Find the biaxial strain in the (0001) plane for which the mean nearest-neighbour distance of BN (P6_3/mmc) equals 1.425 Å, within 0.002 Å. The calculations use LDA and run in Quantum ESPRESSO. The runs can be done at -1, 0, +1 and +2 %. No other settings are possible.

The first run is at 0 %. It gives 1.438 Å. The value so far is too high. We know that stretching a crystal usually moves its atoms apart. So the next setting is -1 %, on the side this points to. It gives 1.424 Å. That is within the tolerance, and no further run is needed. If we interpolate between the runs, the value 1.425 Å lies at about -0.93 %.